Which of 17 crystals that contain aluminium reaches a volume per atom of 10.23 Å³ within 0.80 Å³? We answer this by calculating each candidate in turn with rev-vdW-DF2 in CP2K 2026.2.

The table lists the mean atomic mass of each candidate, which is already known.

```
candidate,structure,mean atomic mass (u)
NbAl,I4_1/amd,59.9
AlB2N3,Amm2,15.1
Zn2AlAgTe4,I-42m,97.0
Al2In2SbP3,Cmm2,62.3
LiAlO2,R-3m,16.5
NbAl3,I4/mmm,43.5
AlGeTe3,P-31m,96.5
Al4As3P,P-43m,45.5
Ti3Nb3Al2C4,P-3m1,43.7
Sr2AlPd2,Fdd2,83.0
AlGa4InN6,Cmmm,42.1
Zn2AlAg,F-43m,66.4
AlIn2Sb3,I-4m2,103.7
Zr2AlC,P6_3/mmc,55.4
AlCoAg2,P4/mmm,75.4
AlAg,NiAs type,67.4
LaAlSi,I4_1md,64.7
```

The choice follows a trend in earlier results for crystals that contain aluminium: a higher mean atomic mass usually comes with a larger volume per atom.

Our first calculation, on Al4As3P, returns 22.76 Å³.

Since the value lies above the target, we choose a lower mean atomic mass and calculate AlB2N3 (15.1 u), which gives 10.15 Å³.

It is the crystal the search is after, so no further candidate is checked.